## La2SeO2 (P-3m1): determination of the strain along [0001] under uniaxial stress required for a specified minimum direct gap

At what strain along [0001] under uniaxial stress does La2SeO2 (P-3m1) have a minimum direct gap of 2.41 eV, within 0.01 eV? This is determined by calculation, using PBEsol in FLEUR. Calculations can only be run at the following settings: 0, +0.75, +1.5 and +2.25 %.

At +1.5 % the result is 2.34 eV. That is too low. To establish the direction, a second run at 0 % was made, giving 2.47 eV.

A straight line through the last two runs suggests +0.69 %. The nearest setting that can be used is +0.75 %, giving 2.41 eV. That lies within tolerance, and no further runs are needed.